For TiO2 (C2/m), the pressure is sought at which its band gap comes to 3.279 eV, within 0.006 eV, by means of r2SCAN calculations performed with the unnamed plane-wave code. Calculations are available only at 0, 2, 4 and 6 GPa, so the answer can be given only in terms of these settings.

The first run, at 2 GPa, gives 3.232 eV. This value is below the target, and to find out which way to proceed a second run is made at 6 GPa, which gives 3.293 eV. Because the results at 2 GPa and 6 GPa lie on either side of the target, 4 GPa, a setting between the two, is chosen next, and it gives 3.262 eV. At this point the search stops without success. The results for 4 GPa and 6 GPa enclose the target of 3.279 eV, yet these neighbouring settings both miss the tolerance. Of the two, 6 GPa comes closest with 3.293 eV, and a linear estimate between them puts the target at approximately 5.1 GPa.

All of the calculations mentioned in this section are gathered in the following table, which preserves the order in which they were made.

\begin{tabular}{lr}
\hline
pressure (GPa) & band gap (eV) \\
\hline
2 & 3.232 \\
6 & 3.293 \\
4 & 3.262 \\
\hline
\end{tabular}